## Pressure required for a target volume per atom in TaN (rock salt)

At which pressure does the volume per atom of TaN (rock salt) reach 10.431 Å³, within 0.010 Å³? This is answered with PBEsol calculations in VASP. The available settings are limited to 0, 2.5, 5 and 7.5 GPa.

Run 1 at 5 GPa yields 10.361 Å³.

Pressure lowers the volume per atom. With the value too low, the next run uses 0 GPa and gives 10.503 Å³.

By a linear estimate the target lies at about 2.5 GPa. The next run is at the nearest available setting, 2.5 GPa: 10.431 Å³.

The result lies within tolerance. Total: three runs.